The task was to find the strain along [11-20] under uniaxial stress that brought the uniaxial stress of WMo3S8 (P-6m2) to −1.9 GPa, within 0.3 GPa. Each run was a PET-OMat-S+D3(BJ) calculation done in UPET. We could only run calculations at -1.5, -0.75, +0.75 and +1.5 %, so we limited the search to these settings.

Our first run was at +0.75 %. It gave 1.4 GPa.

At this point the value was too high. We knew that more stretching needs more tensile stress, so we chose −0.75 % as the next setting, on the side that this pointed to. It gave −1.7 GPa.

That was close enough, and the search ended here.